Finding the pressure that gives FeS2 (Pa-3) the wanted density

The goal is to find the pressure at which the density for FeS2 (Pa-3) comes to 5.17 g/cm³, within 0.03 g/cm³. I ran PBE calculations in GPAW 26.7.0 at several settings. Keep in mind that runs are only possible at 0, 5, 10, 15 and 20 GPa, so the answer has to be one of those settings.

Starting at 10 GPa, the result is 5.30 g/cm³. The current value is too high, and pressure raises the density. That makes 5 GPa the sensible next step. It gave 5.16 g/cm³.

That's within the tolerance, so the search is done. For exactly 5.17 g/cm³, interpolation between runs gives a setting of about 5.36 GPa.